**Finding the biaxial strain in the (001) plane that gives NiSi (Pnma) a target volume per atom**

This workflow looks for the biaxial strain in the (001) plane that brings the volume per atom of NiSi (Pnma) to 11.98 Å³, with a tolerance of 0.02 Å³. The calculations use PBE in VASP. The set of settings for which runs can be carried out is fixed to -3, -2, -1 and 0 %.

The search starts at 0 %, where the result is 12.21 Å³.

The current result is too high. Since stretching a crystal usually gives it more volume, the next setting is chosen on the side that corrects this, which is −2 %. It gives 11.99 Å³.

The target of 11.98 Å³ is reached at −2 %, where the result is 11.99 Å³.